Finding the thickness of a film with (10-10) faces that gives AlAs (wurtzite) the band gap we want

The question here is at which thickness of a film with (10-10) faces the band gap of AlAs (wurtzite) reaches 2.262 eV, within 0.020 eV. We'll answer it with HSE06 calculations in VASP. The structures themselves were relaxed beforehand with r2SCAN. Keep in mind that the choices are 3.5, 6.9, 10.4 and 13.9 Å. We can't do a run at any other setting.

First try: 13.9 Å, which gives 2.162 eV.

Too low on the first try, and that was at the end of the range, so there is nothing further in that direction. We go to 6.9 Å, which comes out at 2.305 eV.

The results at 6.9 Å and 13.9 Å straddle the target, so we go to 10.4 Å, between the two, and get 2.260 eV.

So we're within the tolerance, and that ends the search.

The table below lists every run described so far, in the order it was made.

```
thickness (Å)	band gap (eV)
13.9	2.162
6.9	2.305
10.4	2.260
```